This part searches for a value of the biaxial strain in the (111) plane that brings the volume per atom of CsClO4 (F-43m) to 22.46 Å³. Results within 0.04 Å³ count as a match. The method is SevenNet-l3i5, and the program is SevenNet 0.13.0. We were limited to runs at 0, +1.2, +2.4 and +3.6 %.

At 0 %, the first run gives 21.97 Å³. So far the result is too low. Since stretching a crystal usually gives it more volume, the next setting should be +1.2 %. The run with +1.2 % gives 22.21 Å³.

A linear estimate from the last two runs puts the target near +2.4 %. The closest setting I can use is +2.4 %. The result there is 22.47 Å³. The target of 22.46 Å³ is met within the tolerance. The search took three runs.